We look for the pressure that brings the lattice parameter a of Nb (bcc) to 3.2986 Å (tolerance 0.0050 Å), calculating with r2SCAN in the unnamed plane-wave code. The calculations can be run at 0, 5, 10, 15 and 20 GPa and at no other settings.

Starting at 15 GPa, the result is 3.2192 Å.
Pressure usually shortens the lattice parameters. With the value so far too low, the search continues at 10 GPa, which yields 3.2440 Å.
The last two runs, joined by a straight line, point to about -1.0 GPa. The closest setting we can use is 0 GPa, giving 3.3018 Å.
This is within the tolerance, so the search ends.